The aim is to find, among 9 crystals of three elements, one with an elastic constant C11 of 155.82 GPa, to within 4.00 GPa. The elastic constant C11 is calculated with optB88-vdW in CP2K, one candidate at a time. Earlier calculations give the following mean nearest-neighbour distance for each candidate.

| candidate | mean nearest-neighbour distance (Å) |
|---|---|
| Al4As3P (P-43m) | 2.43 |
| AgAsN2 (I-42d) | 1.98 |
| AlGaBi2 (P3m1) | 2.79 |
| HfSnS4 (P-3m1) | 2.59 |
| Sc2AgAu (Heusler) | 2.94 |
| GaAlP2 (P-4m2) | 2.38 |
| La2WS6 (R-3) | 2.49 |
| Bi2Te2Se (R-3m) | 3.12 |
| GaInSe2 (R3m) | 2.61 |

In crystals of three elements, as earlier results show, a lower elastic constant C11 mostly accompanies a larger mean nearest-neighbour distance. The search uses this as a guide. A first calculation, for Bi2Te2Se, gives 71.19 GPa. As the value is below the target, Al4As3P is chosen next for its smaller mean nearest-neighbour distance of 2.43 Å. It yields 111.32 GPa. That is too low. The next candidate has a smaller mean nearest-neighbour distance: AgAsN2 (1.98 Å), which gives 170.33 GPa. That is too high. The next candidate has a larger mean nearest-neighbour distance: GaAlP2 (2.38 Å), which gives 155.72 GPa. The result is close enough to the target, and the search among crystals stops here.